Among 9 crystals that contain iron, the aim is to find one with a net spin moment per atom of 1.3 μB, within 0.1 μB. The net spin moment per atom is calculated with LDA in GPAW 26.7.0, one candidate at a time. Earlier calculations give the density of states near the Fermi level of each candidate. The values are listed below.

```json
[
  {"candidate": "MnFeCoSi", "structure": "F-43m", "DOS within 0.2 eV of the Fermi level (states/eV per atom)": 0.95},
  {"candidate": "VFeO4", "structure": "Cmmm", "DOS within 0.2 eV of the Fermi level (states/eV per atom)": 0.72},
  {"candidate": "FeHO2", "structure": "Pmn2_1", "DOS within 0.2 eV of the Fermi level (states/eV per atom)": 0.49},
  {"candidate": "Fe3Si", "structure": "Cu3Au type", "DOS within 0.2 eV of the Fermi level (states/eV per atom)": 1.41},
  {"candidate": "LiFeS2", "structure": "P-3m1", "DOS within 0.2 eV of the Fermi level (states/eV per atom)": 0.87},
  {"candidate": "AlFe3", "structure": "Cu3Au type", "DOS within 0.2 eV of the Fermi level (states/eV per atom)": 0.99},
  {"candidate": "AlFeBi2O6", "structure": "I4/m", "DOS within 0.2 eV of the Fermi level (states/eV per atom)": 0.48},
  {"candidate": "FePd", "structure": "P4/mmm", "DOS within 0.2 eV of the Fermi level (states/eV per atom)": 0.62},
  {"candidate": "Fe2Ni3", "structure": "C2/m", "DOS within 0.2 eV of the Fermi level (states/eV per atom)": 1.04}
]
```

Earlier work on crystals that contain iron links the density of states near the Fermi level to the net spin moment per atom. Where the density of states near the Fermi level is higher, the net spin moment per atom is mostly larger as well. This guides the selection. The first candidate is FeHO2. Its net spin moment per atom comes out as 0.2 μB. The value falls short of the target, so the search moves to a higher density of states near the Fermi level. The next candidate, Fe2Ni3, has 1.04 states/eV per atom. It yields 1.3 μB. This crystal meets the target of 1.3 μB within the tolerance. Two runs were needed in total.